MgAg2GeTe4 (I-42m): finding the thickness of a film with (100) faces that gives the wanted electron affinity

Our target is an electron affinity of 5.1 eV for MgAg2GeTe4 (I-42m), within 0.1 eV. We vary the thickness of a film with (100) faces and calculate each setting with HSE06 in the unnamed plane-wave code. We restrict the search to 6.3, 9.5, 12.7 and 15.8 Å, since the setup allows runs at these settings only.

At 15.8 Å, the first calculation yields 5.3 eV. At the outermost setting the first run gives a value that is too high. The remaining candidates all lie on one side, and the next run, with 12.7 Å, gives 5.1 eV. This falls within the tolerance, which completes the search in two runs.